Finding the biaxial strain in the (001) plane at which MgO (rock salt) reaches a target band gap

We look for the biaxial strain in the (001) plane at which MgO (rock salt) has a band gap of 4.661 eV. A difference of 0.010 eV is allowed. The runs use PBEsol in Quantum ESPRESSO 7.5. Only a fixed set of settings can be used. These are -1.5, -1, -0.5 and 0 %.

At −1 %, the first run gives 4.744 eV.

This is too high. One run does not show which way to go, so we try 0 %. It gives 4.634 eV.

Since the target falls between the results at −1 % and 0 %, we go to −0.5 %. There we obtain 4.689 eV.

No setting meets the target. The target of 4.661 eV lies between the results for −0.5 % and 0 %, which are neighbours. Neither result is within the tolerance. The closest is 0 %, with 4.634 eV. A straight line between the two results reaches 4.661 eV at about −0.25 %.